This search concerns ZnS (zinc blende): which biaxial strain in the (110) plane brings its in-plane stress to -1.304 GPa, within 0.300 GPa? Each run is a calculation with PBEsol in VASP. The runs are restricted to the settings -2, -1, +1 and +2 %. Intermediate values cannot be computed.

At +2 %, the first calculation yields 2.853 GPa. It is known that more stretching needs more tensile stress. With the current value too high, this points to +1 % as the next setting, which gives 1.452 GPa. The last two runs, joined by a straight line, point to about -1.0 %. At -1 %, the nearest setting available, the result is -1.499 GPa. This agrees with the target of -1.304 GPa within the tolerance. The search stops.